### Searching crystals that contain germanium for a target density

We look among 10 crystals that contain germanium for a density of 3.1 g/cm³, within 0.2 g/cm³. The density is computed for a single candidate at a time, using r2SCAN in VASP.

The table below gives the mean atomic mass of each candidate, which is known in advance.

```
candidate                   mean atomic mass (u)
Ge2Sb2Te5 (P-3m1)                          114.1
Si3Ge (P3m1)                                39.2
GeS (Pnma)                                  52.3
PdGe (CsCl type)                            89.5
Cu3Ge (P-6m2)                               65.8
NiGe (zinc blende)                          65.7
Si3Ge (P-4m2)                               39.2
GeF (rock salt)                             45.8
ScAgGe3 (cubic perovskite)                  74.1
Y2Ge (cubic Laves)                          83.5
```

For crystals that contain germanium, earlier results point one way. When the mean atomic mass is higher, the density is mostly higher too. That helps decide which candidate to try.

First up is ScAgGe3, with a density of 5.2 g/cm³. That is too high. So the next crystal should have a lower mean atomic mass. We pick GeS, with 52.3 u. It gives 3.9 g/cm³. To bring the value down, we need a lower mean atomic mass. GeF has 45.8 u and gives 4.6 g/cm³. The result for GeF moved away from the target, against the rule of thumb. So the mean atomic mass is not all that counts. The search goes on. To bring the value down, we need a lower mean atomic mass. Si3Ge (P3m1) has 39.2 u and gives 3.1 g/cm³. That is close enough to 3.1 g/cm³. The search among the crystals ends here.